The aim is to find, among 10 crystals that contain germanium, one with a transverse speed of sound of 2.59 km/s within 0.08 km/s. Candidates are calculated one by one using PBEsol in VASP. Earlier calculations give the following values of mean nearest-neighbour distance for the candidates.

| candidate | structure | mean nearest-neighbour distance (Å) |
|---|---|---|
| GeSb | rock salt | 2.867 |
| SiGeO4 | F-43m | 1.628 |
| SiGe2SnO8 | P2 | 1.846 |
| Si3Ge | P3m1 | 2.367 |
| MgCdGe2P4 | I-4 | 2.383 |
| NiRuGe2 | Pmn2_1 | 2.399 |
| ZrHfSiGeO8 | I-4 | 1.788 |
| CsGeBr3 | cubic perovskite | 2.958 |
| CdGeO3 | R-3 | 1.957 |
| MgGeAs2 | I-42d | 2.482 |

In earlier results for crystals that contain germanium, crystals whose mean nearest-neighbour distance is larger mostly have a transverse speed of sound that is lower. This trend steers the search. We begin with SiGeO4, which gives 4.12 km/s. The result lies above the target. We therefore move to a larger mean nearest-neighbour distance and try MgGeAs2 (2.482 Å), which gives 2.45 km/s. A straight line through the last two results puts the target at a mean nearest-neighbour distance of about 2.410 Å. Of the remaining candidates, NiRuGe2 comes closest (2.399 Å), and it gives 3.11 km/s. After three runs, the workflow stops without finding a suitable crystal. The rule that guided the search, taken together with the values obtained, places the required mean nearest-neighbour distance between 2.399 Å and 2.482 Å. No untried candidate lies within that interval. The nearest value came from MgGeAs2, with 2.45 km/s.